So, for ScInO3 (P6_3/mmc), we're looking for the biaxial strain in the (10-10) plane where the band gap comes out at 2.28 eV, within 0.01 eV. Each run is a PBE calculation in CP2K. For the structures, we used ones already relaxed with PBEsol, a separate method from the one used here. Our options for the calculation are -3, -1.5, 0, +1.5 and +3 %. Any answer has to be one of these.

At 0 %, the first calculation comes out at 2.39 eV.

Since the value is above the target and one run doesn't show the direction, we add a second run at -3 %, which gives 2.46 eV.

A linear estimate from the last two runs points to about +4.7 %. Taking the nearest available setting, +3 %, we get 2.28 eV.

So we are within the tolerance of the target and can stop here.